At what pressure does the lattice parameter c of SiC (P6_3mc) reach 10.0021 Å, within 0.0050 Å? Calculations with r2SCAN in VASP answer this. For this search, the available settings are 0, 2, 4 and 6 GPa. Values in between cannot be calculated.

The search begins at 0 GPa, with a result of 10.0712 Å. Here the result is too high. It is known that pressure usually shortens the lattice parameters. Following this, we try 2 GPa. It yields 10.0419 Å.

Next comes a linear estimate. The last two runs point to about 4.7 GPa. At 4 GPa, the closest setting, the result is 10.0137 Å. That step went the right way, but not far enough. So 6 GPa, further on, comes next. It gives 9.9864 Å. At this point the search stops. Neither 4 GPa nor 6 GPa is within the tolerance, although 10.0021 Å lies between their results. The two are neighbours. Closest is 4 GPa, with 10.0137 Å. Interpolating linearly gives about 4.8 GPa for the target.